## A target longitudinal speed of sound among crystals that contain cadmium

Which of 14 crystals that contain cadmium has a longitudinal speed of sound of 6.03 km/s, within 0.10 km/s? To answer this, candidates are calculated one after another with MACE-MPA-0 in MACE.

Each candidate's mean atomic mass is known in advance and is given in the following table.

```
candidate     structure  mean atomic mass (u)
ZnCdTe2           I-42d                 108.2
HfCd2Cu4SnS8       Amm2                  64.5
Zn5CdSeS5          P3m1                  56.5
Cd2Sn3O8           C2/m                  54.5
CaZn2CdO4          P3m1                  43.4
Mg3CdO4              Pm                  31.2
Ga2CdO4             R3m                  45.1
Zn3CdO4           Pm-3m                  46.6
Ca3In3CdPb         R-3m                  98.0
Cd2Hg2SeS3          R3m                 100.1
Cd2SeO            P-4m2                  79.9
GaCd2AgSe4        I-42m                  89.8
Mg2Cd3HgTe6          Cm                 112.7
MgCd2Se2S          P2_1                  73.2
```

The choice was guided by earlier results for crystals that contain cadmium, among which those with a higher mean atomic mass mostly have a lower longitudinal speed of sound.

The first candidate is Zn3CdO4, and its longitudinal speed of sound comes out as 5.70 km/s.

Since the value is too low, the next candidate is Ga2CdO4, with a lower mean atomic mass of 45.1 u. Its result is 5.28 km/s.

The result of Ga2CdO4 goes against the rule of thumb and lies further from the target, so the mean atomic mass does not explain everything. The search continues. Since the value is too low, the next candidate is Mg3CdO4, with a lower mean atomic mass of 31.2 u. Its result is 6.08 km/s.

This crystal is therefore the one the search was looking for.